# Finding the biaxial strain in the (0001) plane that gives ZnGeN2 (R-3m) a target minimum direct gap

The task is to find the biaxial strain in the (0001) plane that puts the minimum direct gap of ZnGeN2 (R-3m) at 1.05 eV, with a tolerance of 0.01 eV. We calculate with vdW-DF-C09, using SIESTA. The crystal structures were relaxed beforehand with PBEsol, a different method from the one used here. The available settings are -1, -0.5, 0, +0.5 and +1 %. There are no runs at any other setting.

We start at +0.5 %. That gives 1.01 eV.

Too low, and one run alone gives no direction. At +1 % the result is 0.99 eV.

Draw a straight line through the last two points: it hits the target near -0.50 %. We take -0.5 %, the closest setting, and get 1.07 eV.

A straight line through the last two runs reaches the target at about -0.12 %. The nearest available setting is 0 %, which gives 1.04 eV.

Inside the tolerance. The search finishes after four runs.